We seek the strain along [100] under uniaxial stress at which ScAl2GaN4 (P4mm) has a minimum optical phonon frequency of 150.0 cm⁻¹, to within 0.5 cm⁻¹, and determine it with PBE calculations in Quantum ESPRESSO 7.5. Only a discrete set of settings can be examined here, namely -3, -2, -1 and 0 %.

At 0 %, the starting point, the result is 140.0 cm⁻¹. The first run used a setting at one end of the available range, and its value came out too low. Only the settings on one side of it therefore remain, and the next is −1 %, which gives 144.8 cm⁻¹. Drawing a straight line through the last two results, we expect the target at about −2.1 %. The closest setting we can use is −2 %. It gives 147.6 cm⁻¹. A linear estimate from the last two runs places the target near −2.9 %. We take the nearest available setting, −3 %, and obtain 149.7 cm⁻¹. That is within the tolerance, and the search stops here.